Calculations with HSE06@PBE in GPAW are used to identify the number of layers that brings the electron affinity of HfSe2 (CdI2 type) to 4.694 eV, within 0.007 eV. The calculations rest on crystal structures obtained beforehand by relaxation with PBE+D3(BJ). Results can be obtained at 1, 2, 3 and 4 layers, and at no other settings.

The first run, at 4 layers, gives 4.753 eV. Because the initial run employed an extreme setting and its result exceeded the target, the search can continue in one direction only. The setting 2 layers is taken next and yields 4.692 eV. This agrees with the target within the tolerance, so no further calculation is required.